**Target density for Zn5TeSe3S (Imm2): search over biaxial strain in the (001) plane**

The aim is to find the biaxial strain in the (001) plane at which the density of Zn5TeSe3S (Imm2) reaches 5.084 g/cm³, within 0.007 g/cm³. This is determined by calculations with Stillinger-Weber in LAMMPS 22 Jul 2025. Runs can be performed at -1.6, -0.8, 0, +0.8 and +1.6 %, and at no other setting.

A first calculation at 0 % gives 5.123 g/cm³. It is known that stretching a crystal usually lowers its density. As the value was too high, the search moved to +1.6 %, and the result was 5.055 g/cm³.

A straight line through the last two runs reaches the target at about +0.92 %. The nearest available setting is +0.8 %, which gives 5.089 g/cm³. This is within the tolerance, and the search was stopped after three runs.